The task is to find the biaxial strain in the (100) plane at which the density of ReMoO6 (Cmmm) reaches 5.44 g/cm³, within 0.01 g/cm³. Each run is a PET-MAD-S 1.6 calculation in UPET. Only the settings -1.5, -0.75, 0, +0.75 and +1.5 % are supported for runs.

A first calculation at +0.75 % gives 5.30 g/cm³.

It is known that stretching a crystal usually lowers its density. As the value so far is too low, 0 % is the appropriate next setting. It yields 5.37 g/cm³.

Drawing a straight line through the last two results puts the target near -0.75 %. The next run uses -0.75 % and gives 5.44 g/cm³.

The result matches the target 5.44 g/cm³ within the tolerance, so no further runs are needed.